Question: what thickness of a film with (101) faces gives Sc2Co (I4/mcm) a mean nearest-neighbour distance of 2.509 Å, within 0.007 Å? Runs at several settings with PBE in VASP answer it. Possible runs are restricted to the settings 4.2, 6.3, 8.4 and 10.5 Å.

The first run, at 8.4 Å, gives 2.562 Å. This is too high, and one run does not show which way to go, so a second run is made at 10.5 Å. It gives 2.571 Å. The direction was wrong, so we turn around and run at 6.3 Å. The result is 2.511 Å. Since this lies within the tolerance, the setting is accepted and the search ends.